Target: a band gap of 1.95 eV for As2SeS2 (single layer), within 0.01 eV. Parameter: biaxial strain in its plane. Method: PBE in GPAW. Runs are limited to -2, -1, 0, +1 and +2 %.

At 0 %, the calculated value is 1.98 eV.

As the value is too high and one run gives no direction, a second calculation is performed at -1 %, with the result 1.95 eV. This is within the tolerance, and the search ends.